We screen 12 crystals that contain strontium for a formation energy of −1.40 eV/atom, allowing 0.10 eV/atom, with sequential PBEsol calculations in VASP. Earlier calculations give the following values of volume per atom for the candidates.

| candidate | structure | volume per atom (Å³) |
|---|---|---|
| Sr2ZrNbO6 | P4/m | 13.316 |
| SrCa3S4 | Pm-3m | 23.581 |
| SrPb2TeO6 | Fm-3m | 15.160 |
| BaSrAl2Pt2 | Pmm2 | 25.509 |
| SrCdAsBr | Pmm2 | 29.698 |
| Ba3SrSn2O8 | Amm2 | 15.875 |
| SrPbS2 | R-3m | 26.368 |
| Sr2NbSnO6 | P4/m | 13.473 |
| BaSrTi2O6 | Imm2 | 12.340 |
| Sr2AuC | Cmcm | 24.303 |
| Sr4H4Br3Cl | I4mm | 20.420 |
| BaSrZr2O6 | I-42m | 14.219 |

Among crystals that contain strontium, earlier results indicate that the volume per atom and the formation energy mostly rise together, with a larger volume per atom pointing to a higher formation energy. This guides the search. The first candidate is SrCdAsBr, whose formation energy comes out at −0.92 eV/atom. This is too high, so we turn to a crystal with a smaller volume per atom: SrPbS2, with a volume per atom of 26.368 Å³, gives −1.36 eV/atom. The value matches the target of −1.40 eV/atom within the tolerance, so this crystal ends the search after two runs.